Finding a crystal with a given minimum direct gap among crystals of space group I-42d

Using PBEsol in the unnamed plane-wave code, we calculate the minimum direct gap of 9 crystals of space group I-42d one at a time until we find one that reaches 1.215 eV within 0.100 eV.

For each candidate the mean atomic mass is already known, as the following table shows.

```
candidate  mean atomic mass (u)
Ga2GeTe                      85
CuBSe2                       58
NaAlS2                       29
GeO2                         35
AlAgTe2                      98
LiInTe2                      94
LiGaTe2                      83
GaAlAs2                      62
LiAlTe2                      72
```

Our choice is guided by earlier results for crystals of space group I-42d, in which a higher mean atomic mass mostly went along with a smaller minimum direct gap.

The search opens with Ga2GeTe, whose calculated minimum direct gap is 0.237 eV. To raise the result, a candidate with a lower mean atomic mass is selected: GaAlAs2 (62 u), giving 1.181 eV. With this result inside the tolerance, we have found the crystal we were looking for.